**Finding the shear strain between [001] and [110] that gives Al2AsP (P-4m2) a chosen mean nearest-neighbour distance**

For Al2AsP (P-4m2), the task is to find the shear strain between [001] and [110] at which the mean nearest-neighbour distance equals 2.417 Å to within 0.001 Å. The runs below are PBE calculations done in VASP 6.6.1. Keep in mind that the settings are fixed in advance. Only 0, +1.5, +3 and +4.5 % can be used.

The search begins with a run at +4.5 %, which gives 2.410 Å. The first run used a setting at one end of the range, and its value came out too low. Only settings on one side remain, so the next run uses +3 %. It gives 2.415 Å. The last step went the right way but not far enough. The next run goes further, to 0 %, and gives 2.425 Å. The target is bracketed by the runs at 0 % and +3 %. A run at +1.5 %, in between, gives 2.420 Å. The target 2.417 Å lies between the results for +1.5 % and +3 %, which are neighbouring settings, but neither result is within the tolerance. The closest is +3 %, with 2.415 Å. A straight line between the two results reaches the target at about +2.4 %.